Share of C replaced by Ge required for a target formation energy in Sn3C5 (P-43m)

The aim was a formation energy of 0.61 eV/atom for Sn3C5 (P-43m), with a tolerance of 0.02 eV/atom, reached by varying the share of C replaced by Ge. All runs were done in GPAW 26.7.0 at the PBEsol level. Runs were available for 0, 40, 60, 80 and 100 %, and only for these.

At 80 %, the starting point, the result was 0.40 eV/atom. The first value fell short of the target, and a second run at 100 % was needed to find the direction. It gave 0.04 eV/atom. From the last two runs, a linear estimate placed the target near 68 %. Since 60 % was the closest available setting, it was used, giving 0.62 eV/atom. Since this met the target within the tolerance, the search was complete after three runs.